Question: which of 11 crystals that contain iodine has an effective hole mass of 0.317 mₑ, within 0.030 mₑ? Effective hole mass was calculated one candidate at a time with WC in FLEUR MaX-R8.1. The structures had been relaxed with PBEsol beforehand.

For reference, here is the band gap of every candidate, taken from earlier calculations:

```
candidate  structure  band gap (eV)
Rb4IF3         Pm-3m           4.44
Li3ICl2       I4/mmm           4.43
RbK5I6          C2/m           3.90
K4IBr2Cl      I4/mmm           3.85
Cu4ICl3        P-43m           0.58
Tl2ICl          Amm2           1.44
NaI        rock salt           3.62
Ca3AsI3        Pm-3m           1.19
Cs2RbI3       I4/mmm           3.91
K4I2BrCl      I4/mmm           3.59
K4I3Cl         Im-3m           3.54
```

Previous results for crystals that contain iodine say that a larger band gap mostly means a larger effective hole mass, at least within this group. The search relies on that.

K4I2BrCl first: 0.685 mₑ.

The result is too high. Tl2ICl, whose band gap is 1.44 eV and so smaller, gives 0.332 mₑ.

This crystal meets the target within the tolerance. Total: two runs.